# Worked exercise: finding the pressure that gives Si5Ge (Imm2) a chosen lattice parameter b

The lattice parameter b of Si5Ge (Imm2) depends on the pressure. We look for the pressure at which it equals 11.5718 Å, within 0.0200 Å. All runs use PBEsol in GPAW. The allowed settings are 0, 2, 4, 6 and 8 GPa, and no others.

Start with a run at 0 GPa. This gives 11.6182 Å. The value so far is too high. We know that pressure usually shortens the lattice parameters. This tells us which side to search. The next setting is 4 GPa, and it gives 11.4611 Å. We draw a straight line through the last two results. It meets the target near 1.2 GPa. We run at 2 GPa, the closest setting, and get 11.5360 Å. No available setting meets the tolerance. The target 11.5718 Å falls between the results for 0 GPa and 2 GPa, which are neighbours. We report 2 GPa as the closest, giving 11.5360 Å. Linear interpolation puts the target near 1.1 GPa.